Using PBEsol in GPAW, we calculated the effective hole mass of one candidate at a time, looking among 10 crystals that contain aluminium for a value of 1.53 mₑ within 0.06 mₑ. We took the crystal structures as previously relaxed with PBE. Each candidate's band gap had been calculated earlier. The values were as follows.

```
candidate           band gap (eV)
AlGaAg2Te4 (I-4)             0.49
Lu2ScAlO6 (P-6m2)            2.83
Al2GaInAsP3 (Cm)             1.07
YAlGa2N4 (Pm)                1.60
BaZrAl2O6 (P4/mmm)           1.64
Al4Ga3InAs2P6 (Cm)           1.24
Al4GaP5 (I-4)                1.54
LaLuAl2O6 (R32)              4.86
Al2AsP (R3m)                 1.29
AlGa2As3 (R3)                0.48
```

Earlier data on crystals that contain aluminium showed a larger band gap mostly paired with a larger effective hole mass. The next candidate was chosen with this in mind.

We began with Al4GaP5 and obtained 0.31 mₑ.

Since the value was below the target, the search moved to a larger band gap with Lu2ScAlO6, at 2.83 eV, which gave 1.55 mₑ.

The result was within the tolerance of the target, which identified this crystal as the one sought.